## Selecting one of the crystals that contain gallium by its formation energy

The question here is which of 12 crystals that contain gallium has a formation energy of -1.76 eV/atom, to within 0.08 eV/atom. I calculated the formation energy of the candidates one after another with SevenNet-0+D3(BJ), using SevenNet 0.13.0.

Table 1 lists the mean nearest-neighbour distance of each candidate, taken from earlier calculations.

| candidate | structure | mean nearest-neighbour distance (Å) |
|---|---|---|
| AlGa3In2As6 | P3m1 | 2.49 |
| GaCuTe2 | I-42d | 2.57 |
| Sc2GaN3 | Immm | 2.16 |
| AlGaIn2S6 | P-6m2 | 2.43 |
| GaBP2O8 | P-4 | 1.54 |
| AlGa3B2P6 | Pm | 2.13 |
| GaInCu2O4 | Pmma | 1.91 |
| AlGaInP3 | Cm | 2.39 |
| Ga2CdO4 | spinel | 2.05 |
| TaNbGa2O8 | Cm | 1.90 |
| ScGa2Cu3O6 | C2/m | 1.90 |
| GaInSeS | R3m | 2.50 |

Among crystals that contain gallium, a larger mean nearest-neighbour distance has in earlier calculations mostly gone together with a higher formation energy, and I relied on this to choose the next candidate.

I started the search with GaInSeS, whose formation energy came out as -0.56 eV/atom. Since the result is above the target, the next candidate was Ga2CdO4, with a smaller mean nearest-neighbour distance of 2.05 Å. This gave -1.73 eV/atom. The crystal thus meets the criterion, and the search was complete after two runs.